### Finding the biaxial strain in the (001) plane that gives NbC (rock salt) a target strain normal to the plane

We want to find the biaxial strain in the (001) plane at which NbC (rock salt) has a strain normal to the plane of 0.671 %, to within 0.060 %, using PBEsol in Quantum ESPRESSO. Only the settings -1.6, -0.8, +0.8 and +1.6 % are available for runs, so the search is limited to these.

At −0.8 %, the first calculation yields 0.328 %. Our current value is too low. Physics points the way here: a crystal that is stretched in a plane usually gets thinner across it. Following that, we moved to −1.6 % and obtained 0.645 %. That is close enough to the target of 0.671 %, and no further runs are needed.